# Finding among gallium-doped crystals that contain phosphorus a crystal with a target substitution energy

Out of 12 gallium-doped crystals that contain phosphorus, the aim was to find one with a substitution energy of 1.90 eV, allowing 0.06 eV. Candidates were calculated one after another with PBE in VASP 6.6.1. From earlier calculations, the change in volume per atom was available for all candidates, as shown here.

| candidate | crystal structure | defect | change in volume (%) |
|---|---|---|---|
| InP | zinc blende | Ga-doped, cell of 32 atoms | −1.42 |
| In2PN | P3m1 | Ga-doped, cell of 36 atoms | −1.35 |
| Al4AsP3 | R3m | Ga-doped, cell of 32 atoms | 0.03 |
| Zn2HgSn3P6 | P-4m2 | Ga-doped, cell of 24 atoms | −2.12 |
| ZnGeAsP | R3m | Ga-doped, cell of 28 atoms | 0.57 |
| Zn2CdSb2P4 | P-42m | Ga-doped, cell of 36 atoms | −0.30 |
| Al3As2P | I-4m2 | Ga-doped, cell of 30 atoms | 0.05 |
| Al5InP6 | Cm | Ga-doped, cell of 24 atoms | 0.03 |
| BP | wurtzite | Ga-doped, cell of 36 atoms | 3.62 |
| In4AsP3 | R3m | Ga-doped, cell of 32 atoms | −1.38 |
| Al2PN | P3m1 | Ga-doped, cell of 36 atoms | 0.52 |
| InPt5P | P4/mmm | Ga-doped, cell of 28 atoms | 0.92 |

For gallium-doped crystals that contain phosphorus, earlier results indicated that a larger change in volume per atom mostly went with a higher substitution energy. We used this to choose among the candidates.

Starting with Ga-doped In4AsP3, we found a substitution energy of −0.13 eV. Since the value was below the target, the search moved to a larger change in volume per atom with Ga-doped BP, at 3.62 %, which gave 1.87 eV. With the value inside the tolerance around the target of 1.90 eV, this crystal was the answer, found after two runs.